# A screen of sheets that contain oxygen by electron affinity

The aim is to find, among 9 sheets that contain oxygen, a crystal whose electron affinity is 3.9 eV to within 0.1 eV. Candidates were calculated one after another using optB86b-vdW in VASP. The geometries were taken from an earlier relaxation performed with PBE+D3(BJ).

The band gap of each candidate is known from earlier calculations and is listed in the table below.

| candidate | form | band gap (eV) |
|---|---|---|
| Bi2S2O | 2 layers | 0.647 |
| CaH2O2 | 2 layers | 3.407 |
| Tl2O | 2 layers | 0.996 |
| LaIO | 2 layers | 3.279 |
| ZnWO4 | 2 layers | 3.385 |
| SnPbO2 | 4 layers | 0.847 |
| SnO | 3 layers | 0.529 |
| AgNO2 | 5 layers | 0.945 |
| MgH2O2 | single layer | 2.956 |

The selection is guided by earlier results for sheets that contain oxygen: in these, a larger band gap mostly goes with a smaller electron affinity. The search begins with CaH2O2, which gives 1.6 eV. To raise the result, a candidate with a smaller band gap is needed. Tl2O, at 0.996 eV, gives 3.9 eV. This crystal meets the target within the tolerance and is the one sought.